At which biaxial strain in the (0001) plane does the volume per atom of GaInAsP (R3m) come to 24.0 Å³, within 0.1 Å³? I settle this with GFN1-xTB calculations in tblite. I can run the calculations only at the following settings: -2.4, -1.2, 0, +1.2 and +2.4 %.

I start at 0 %. The result is 24.4 Å³.

The last run left the value too high. Given that stretching a crystal usually gives it more volume, the next setting should be -1.2 %. With it I get 24.0 Å³. This is close enough to 24.0 Å³, so no further run is needed.